The task is to find, among 12 crystals of two elements, one with a maximum zone-centre phonon frequency without LO shift of 275 cm⁻¹, to within 30 cm⁻¹. Each candidate needs its own rev-vdW-DF2 calculation in Quantum ESPRESSO 7.5.

For each candidate we already know the volume per atom from previous calculations, as the table shows.

| candidate | structure | volume per atom (Å³) |
|---|---|---|
| SnSe | Pnma | 27.4 |
| BAs | P-6m2 | 18.6 |
| PCl3 | P6_3 | 28.7 |
| PbBr2 | P6_3mc | 35.6 |
| PbBr2 | Cmce | 36.2 |
| BN | P-6m2 | 8.9 |
| SnC | P-6m2 | 18.9 |
| MoSe2 | P6_3/mmc | 20.5 |
| GaP | P6_3/mmc | 24.3 |
| WS2 | P6_3/mmc | 18.0 |
| MoS2 | P6_3/mmc | 17.9 |
| GeC | P6_3/mmc | 16.2 |

Among crystals of two elements, those with a larger volume per atom mostly have a lower maximum zone-centre phonon frequency without LO shift in earlier results, and this guides our choice.

1. First you compute GeC and get 844 cm⁻¹.
2. Too high, so you choose PCl3, whose volume per atom is larger at 28.7 Å³. The calculation gives 474 cm⁻¹.
3. From a linear estimate, the target sits at a volume per atom of about 35.4 Å³. PbBr2 (P6_3mc), with 35.6 Å³, is the nearest candidate left and gives 143 cm⁻¹.

The search ends here without a match. The results so far and the rule that guides the search place the volume per atom of the wanted crystal between 28.7 Å³ and 35.6 Å³, but none of the untried candidates lies in that range. The closest result is that of PbBr2 (P6_3mc), at 143 cm⁻¹.